### A search of crystals that contain arsenic for a specified bulk modulus

The task was to identify which of 11 crystals that contain arsenic has a bulk modulus of 49.4 GPa within 2.0 GPa. The bulk modulus was computed successively for individual candidates with PBEsol in the unnamed code.

Earlier calculations provide the mean nearest-neighbour distance for all candidates, as summarised below.

```
candidate   structure  mean nearest-neighbour distance (Å)
In6Sb3As2P       P3m1                                2.682
Ca4As2O        I4/mmm                                2.547
ZnAlAsS           R3m                                2.356
GaB3As4          P3m1                                2.114
Al3InBAs5         R3m                                2.365
LaFe2As2       I4/mmm                                2.467
Al6As5P            Cm                                2.428
AlGaIn3As5         Cm                                2.509
PtAs2            Pa-3                                2.448
AlGa4As2P3        R3m                                2.377
GaInAsP         P-4m2                                2.466
```

The choice of candidates was guided by earlier results for crystals that contain arsenic, in which a larger mean nearest-neighbour distance mostly goes with a lower bulk modulus.

The calculation for ZnAlAsS, taken first, gives 72.4 GPa. The value lies above the target. The next candidate, GaInAsP, has a larger mean nearest-neighbour distance of 2.466 Å and gives 68.0 GPa. Since the result is too high, Ca4As2O, whose mean nearest-neighbour distance is larger at 2.547 Å, was calculated next, giving 61.6 GPa. To lower the result, we selected a crystal with a larger mean nearest-neighbour distance: In6Sb3As2P, at 2.682 Å. Its calculation yields 49.1 GPa. As this value matches the target within the tolerance, the search ends with this crystal, after four runs in total.